Data on SiC (P6_3mc): mean nearest-neighbour distance versus shear strain between [1-100] and [0001]

The search described below seeks the shear strain between [1-100] and [0001] at which SiC (P6_3mc) has a mean nearest-neighbour distance of 1.8782 Å, within 0.0004 Å, with every run done with PBEsol in ABINIT 10.8.3. Runs are available at 0, +1.2, +2.4 and +3.6 % and at no other settings, which means the setting in question can only be one of these.

The first run, at 0 %, gives 1.8836 Å. With the first run placed at an extreme setting and its result too high, the remaining choices all lay on one side of it. The search therefore continued with +1.2 %, and the result there was 1.8807 Å. Drawing a straight line through the two most recent points puts the target at roughly +2.2 %, and the run at +2.4 %, the nearest available setting, yields 1.8780 Å. This satisfies the tolerance, and the search is complete.

For reference, the runs discussed so far are listed below in chronological order.

```
strain (%)  mean nearest-neighbour distance (Å)
0                                        1.8836
1.2                                      1.8807
2.4                                      1.8780
```